For 12 crystals of two elements, the density is computed one by one with PBEsol using Quantum ESPRESSO, until a value of 3.3 g/cm³ within 0.2 g/cm³ is found. For each candidate, the mean atomic mass is available in advance, as shown below.

| candidate | mean atomic mass (u) |
|---|---|
| LaCl3 (Fm-3m) | 61 |
| CoSi2 (P4/mmm) | 38 |
| Al3Ni (Cu3Au type) | 35 |
| K3Ag (Cu3Au type) | 56 |
| ZrS (P4/nmm) | 62 |
| TiB (I4_1/amd) | 29 |
| ZrTa2 (I4/mmm) | 151 |
| Ti3Pd (Pm-3n) | 63 |
| SiC (P6_3mc) | 20 |
| SiGe (NiAs type) | 50 |
| Si5Ge (P3m1) | 36 |
| Al2O3 (Ia-3) | 20 |

For crystals of two elements, a higher density has mostly been found together with a higher mean atomic mass in earlier results, and candidates are chosen on this basis.

Starting with Al3Ni, the result is 4.2 g/cm³.

Too high a value calls for a lower mean atomic mass, and SiC, with 20 u, is calculated next, yielding 3.2 g/cm³.

The crystal looked for is thus identified, its result matching the target of 3.3 g/cm³.